This search looks for the share of Cd replaced by Zn at which the density of Cd4Te2SeS (Cm) comes to 5.11 g/cm³, within 0.01 g/cm³, using PET-OMat-S in UPET. Our setup supports runs at 0, 12.5, 50, 87.5 and 100 % only.

A first run at 50 % returns 5.22 g/cm³. The value lies above the target. A single run gives no direction, so we try 100 % next and obtain 5.08 g/cm³. A straight line through the last two runs reaches the target at about 89 %. The nearest available setting is 87.5 %, which gives 5.11 g/cm³. With the result inside the tolerance around the target of 5.11 g/cm³, the search finishes after three runs.